We want to find the biaxial strain in the (11-20) plane at which Mg4Ta2O9 (P-3c1) has a mean nearest-neighbour distance of 1.9698 Å, within 0.0008 Å. The runs are done with r2SCAN, using VASP 6.6.1. The calculations are limited to a fixed set of settings, namely -2.4, -1.2, 0, +1.2 and +2.4 %, and no values in between are available.

We begin at 0 % and obtain 1.9659 Å.

The value so far is too low. Since stretching a crystal usually moves its atoms apart, the next setting should lie on the side this indicates, and so we take +2.4 %, which gives 1.9698 Å. This is within the tolerance, and the search is complete after two runs.